At what share of S replaced by Te does the lattice parameter a of Cd4SeS3 (Cm) come to 15.37 Å? A result within 0.07 Å is accepted, and each run is made with OFR2 in VASP 6.6.1. The settings at which a calculation may be performed are restricted to 0, 33.3, 66.7 and 100 %.

A first run is made at 33.3 %, and a value of 15.85 Å is obtained. The value exceeds the target, but one run does not show which way to go. A further run at 66.7 % is made, and 16.27 Å is obtained. A step in the opposite direction is required, and so 0 % is chosen. It yields 15.41 Å. The target of 15.37 Å is thus met within the tolerance, and the search is complete after three runs.